Target: lattice parameter c of GaAlP2 (P3m1) equal to 12.3946 Å, tolerance 0.0200 Å. Variable: pressure. Method: PET-OMAD-S. Program: UPET 0.3.1. Runs are available only at the following settings: 0, 2, 4, 6 and 8 GPa.

The initial calculation at 8 GPa yields 12.3370 Å.

The current result is too low. It is known that pressure usually shortens the lattice parameters. Accordingly, 6 GPa is chosen next. Result: 12.4058 Å.

This is within the tolerance, and the search ends.